We want to find the strain along [100] under uniaxial stress at which Sn4SeS7 (Pm) has a uniaxial stress of -1.5 GPa, give or take 0.3 GPa. To get there, we run SevenNet-l3i5+D3(BJ) in SevenNet. The runs are limited to -3, -1.5, +1.5 and +3 %, with nothing in between.

Starting at +1.5 %, we get 1.3 GPa. So far the result is too high. The physics helps here: more stretching needs more tensile stress. Following that, we pick -1.5 %, which comes out at -1.4 GPa. This is close enough to -1.5 GPa, within the tolerance, so the search is done after two runs.